## Selection among crystals of space group R-3m by minimum direct gap

This section searches 8 crystals of space group R-3m for a minimum direct gap of 0.888 eV within 0.200 eV, calculating one candidate after another with SCAN in VASP 6.6.1. Known formation energy of the candidates (earlier calculations):

\begin{tabular}{lr}
\hline
candidate & formation energy (eV/atom) \\
\hline
RhAgO2 & -0.669 \\
NaInF4 & -2.873 \\
GaAlN2 & -0.828 \\
GaAl3N4 & -1.184 \\
Pb2TeS & -0.497 \\
Cs2O & -1.162 \\
Sc3GaN4 & -1.692 \\
ScAuSe2 & -1.167 \\
\hline
\end{tabular}

For crystals of space group R-3m, earlier results indicate that the minimum direct gap is mostly smaller where the formation energy is higher. The search uses this as a guide.

The first run, on GaAlN2, yields 3.497 eV. The value is above the target, which calls for a higher formation energy. Pb2TeS, at −0.497 eV/atom, gives 0.791 eV. This is the crystal sought. The search is complete after two runs.